### Screening crystals that contain gallium by minimum direct gap

The aim is to find, among 9 crystals that contain gallium, a crystal whose minimum direct gap is 1.567 eV within 0.050 eV. We use PBE+D3 in VASP and calculate one candidate at a time. For each candidate the mean nearest-neighbour distance is already known from earlier calculations:

```
candidate           mean nearest-neighbour distance (Å)
AgGaS2 (I-42d)                                    2.350
Ga2AsP (R3m)                                      2.400
GaAs (zinc blende)                                2.472
GaS (P6_3/mmc)                                    2.347
GaAlP2 (P-4m2)                                    2.369
GaSe (P6_3/mmc)                                   2.464
Ga4TeSe2S (P3m1)                                  2.472
GaSe (P-6m2)                                      2.463
GaTe (P6_3/mmc)                                   2.566
```

For crystals that contain gallium, earlier results suggest that as the mean nearest-neighbour distance rises, the minimum direct gap tends to fall. That helps in choosing which candidate to try.

1. First we calculate GaTe and obtain 0.453 eV.
2. That falls short. A crystal with a smaller mean nearest-neighbour distance is next, namely Ga2AsP at 2.400 Å, giving 0.851 eV.
3. This is too low, so we go to a crystal with a smaller mean nearest-neighbour distance: GaS, whose mean nearest-neighbour distance is 2.347 Å. It gives 1.589 eV.

GaS gives 1.589 eV, which meets the target. We needed three runs.